This experiment searches 14 crystals that contain bismuth for an effective electron mass of 0.30 mₑ, allowing 0.03 mₑ either way. Each candidate is calculated separately with r2SCAN, using VASP 6.6.1. For each candidate, the table lists the band gap obtained in earlier calculations.

| candidate | structure | band gap (eV) |
|---|---|---|
| V4Fe4Bi3As | P-43m | 0.52 |
| CsRb3Ag2Bi2F12 | P-4m2 | 2.93 |
| Sr6BiPN2 | Fm-3m | 0.70 |
| NaLiBi2Te4 | I-4m2 | 0.56 |
| AlBiO3 | R3m | 3.13 |
| CsRbAgBiCl6 | F-43m | 2.16 |
| Ca8BiAs3O2 | Amm2 | 1.54 |
| SnPbBiSbCl2O4 | Amm2 | 2.43 |
| LaAl2BiO6 | P-3m1 | 2.61 |
| TaBi2SbO8 | P2/c | 2.94 |
| BiSeCl | Pnma | 2.01 |
| Cs2AgBiCl6 | Fm-3m | 2.18 |
| SrTa2Bi2O9 | I4/mmm | 2.67 |
| NaBiF6 | R-3 | 3.71 |

Among crystals that contain bismuth, a larger band gap has mostly gone together with a larger effective electron mass in earlier results. The search uses this as a guide.

We start with SnPbBiSbCl2O4. Its effective electron mass comes out as 0.44 mₑ. The result lies above the target, which points to a smaller band gap. The next candidate is BiSeCl, with 2.01 eV, and it gives 0.42 mₑ. Because the last result exceeds the target, Ca8BiAs3O2 is taken next for its smaller band gap of 1.54 eV. Its result is 0.28 mₑ. That is within the tolerance, so this is the crystal the search was meant to find.